Search for a specific density of states near the Fermi level among films that contain hafnium

The question is which of 12 films that contain hafnium has a density of states near the Fermi level of 0.76 states/eV per atom, within 0.05 states/eV per atom. The density of states near the Fermi level was calculated for one candidate at a time, with PBEsol in VASP. The table below gives the mean nearest-neighbour distance of the candidates, taken from earlier calculations.

| candidate | crystal structure | film | mean nearest-neighbour distance (Å) |
|---|---|---|---|
| HfTiSi2(010) | Pmc2_1 | 5.1 Å | 2.499 |
| Hf2Ag(001) | I4/mmm | 5.9 Å | 2.916 |
| HfTa(11-20) | R-3m | 10.6 Å | 2.873 |
| ZrHfC2(100) | P4/nmm | 8.2 Å | 2.241 |
| ZrHfCN(11-20) | P3m1 | 9.6 Å | 2.181 |
| Hf2CN(110) | P4/mmm | 9.1 Å | 2.197 |
| HfMoN2(100) | Pnnm | 5.0 Å | 2.100 |
| HfCoIrSi2(110) | Cmme | 4.8 Å | 2.341 |
| Hf2Al3Cu(010) | Cm | 4.3 Å | 2.673 |
| ScHf5(10-10) | P-62m | 4.8 Å | 2.941 |
| HfCoNiSi2(100) | P4/nmm | 3.7 Å | 2.271 |
| Zr2HfCN2(010) | Imm2 | 9.1 Å | 2.194 |

Earlier results for films that contain hafnium show that those with a larger mean nearest-neighbour distance mostly also have a higher density of states near the Fermi level, and this is used to guide the choice of candidates.

For the first candidate, HfCoIrSi2(110), the density of states near the Fermi level comes out as 0.95 states/eV per atom.

That is too high, so the next candidate should have a smaller mean nearest-neighbour distance: ZrHfC2(100), at 2.241 Å. It gave 0.42 states/eV per atom.

A linear estimate from the last two points places the target near a mean nearest-neighbour distance of 2.305 Å. The closest remaining candidate is HfCoNiSi2(100), at 2.271 Å, which yielded 0.74 states/eV per atom.

That matches the target of 0.76 states/eV per atom, so this crystal is the one looked for.